# Screening germanium-doped crystals that contain arsenic by change in volume per atom

Out of 13 germanium-doped crystals that contain arsenic, we want one whose change in volume per atom comes to 2.82 %, with a tolerance of 0.08 %. The change in volume per atom is computed with PET-OMat-S+D3(BJ) in UPET, one candidate after another. Earlier calculations give the distance to the site's neighbours for each of the candidates, as listed below.

| candidate | crystal structure | defect | mean distance to neighbours (Å) |
|---|---|---|---|
| Al3BSb2As2 | Pmm2 | Ge-doped, cell of 32 atoms | 2.640 |
| GaIn3Sb2As2 | P3m1 | Ge-doped, cell of 32 atoms | 2.636 |
| Al2In2Sb3As | Pm | Ge-doped, cell of 32 atoms | 2.546 |
| Al2Ga3InAs6 | P3m1 | Ge-doped, cell of 48 atoms | 2.499 |
| B2SbAs | R3m | Ge-doped, cell of 28 atoms | 2.080 |
| Mg6BiSbAs2 | Fmm2 | Ge-doped, cell of 50 atoms | 2.616 |
| SbAsF6 | Pm | Ge-doped, cell of 32 atoms | 1.840 |
| Al5As2P3 | R3m | Ge-doped, cell of 40 atoms | 2.441 |
| AsPO4 | Pnma | Ge-doped, cell of 48 atoms | 1.768 |
| RbKAs2F12 | P-1 | Ge-doped, cell of 32 atoms | 1.827 |
| In4As3P | P-43m | Ge-doped, cell of 32 atoms | 2.607 |
| Ga4InAs3P2 | R3m | Ge-doped, cell of 40 atoms | 2.455 |
| Ga6SbAs5 | R3 | Ge-doped, cell of 24 atoms | 2.521 |

Among germanium-doped crystals that contain arsenic, a larger distance to the site's neighbours mostly goes with a larger change in volume per atom, according to earlier results. That helps us decide which candidate to try.

We start with Ge-doped Ga6SbAs5, which gives 0.81 %. Since the result is too low, the next candidate should have a larger distance to the site's neighbours. We take Ge-doped Al3BSb2As2 (2.640 Å) and get 2.86 %. This crystal meets the target of 2.82 % within the tolerance, so we stop after two runs.